To find where the maximum zone-centre phonon frequency without LO shift of Cd2TeSe (R3m) comes to 160.69 cm⁻¹, within 0.40 cm⁻¹, we vary the biaxial strain in the (0001) plane and calculate each setting with PET-OMat-S in UPET. We can compute the crystal only at -3, -1.5, 0 and +1.5 %.

The first run, at 0 %, gives 163.04 cm⁻¹.

We are above the target but cannot yet tell which way to move, so the next run uses +1.5 % and returns 160.91 cm⁻¹.

This result lies close enough to the target of 160.69 cm⁻¹, and the search ends after two runs.